To find the biaxial strain in the (010) plane at which Sc2AlGaSiO8 (Cm) attains a band gap of 3.249 eV, within 0.020 eV, we performed a series of LDA calculations with CP2K 2026.2. The structures entering the calculations were taken from an earlier relaxation with PBEsol. Since runs are possible only at -1, 0, +1 and +2 %, the answer is restricted to these values.

We began at -1 %, where the calculation yields 3.574 eV. With the first run at the edge of the range giving too high a value, the search could continue in one direction only, and the run at 0 % then gave 3.463 eV. Drawing a straight line through the last two points suggests that the target is reached at roughly +1.9 %. At the nearest available setting, +2 %, the calculation yields 3.246 eV. This value lies within the tolerance, so the search was complete after three runs.